We seek the share of Al replaced by Ga that brings the band gap of Al4C3 (R-3m) to 1.291 eV. The tolerance is 0.050 eV. Calculations use HSE06 in VASP. The structures come from an earlier relaxation with r2SCAN. Calculations are available only at 0, 25, 62.5, 87.5 and 100 %.

Run one uses 62.5 % and gives 1.546 eV.
Too high so far. With one run, the way is unclear. We test 25 %, which gives 2.023 eV.
Drawing a straight line through the last two results points to about 83 %. At the nearest setting, 87.5 %, the result is 1.311 eV.
It matches the target of 1.291 eV within the tolerance. No further runs are needed.